At which biaxial strain in the (001) plane does the in-plane stress of GaCuSe2 (I-42d) come to −0.663 GPa, within 0.100 GPa? This is determined with PBEsol in CP2K 2026.2. No settings other than -1.6, -0.8, +0.8 and +1.6 % were considered in the runs.

A first run at −1.6 % gives −1.379 GPa. The result is too low, and more stretching needs more tensile stress. The next setting is therefore −0.8 %, for which −0.671 GPa is obtained. The target is thus met within the tolerance after two runs.